Which pressure brings the shear modulus of LiF (rock salt) to 91.23 GPa within 2.00 GPa? PBEsol runs in VASP 6.6.1 decide it. Runs are possible only at 0, 5, 10, 15 and 20 GPa.

Run 1, at 0 GPa, gives 53.79 GPa.
Too low at the first run, which used the outermost setting. The next run therefore uses 10 GPa and gives 73.82 GPa.
A straight line through the last two runs reaches the target near 18.7 GPa. The nearest available setting is 20 GPa, which gives 90.38 GPa.
The target of 91.23 GPa is met within tolerance, so the search stops here.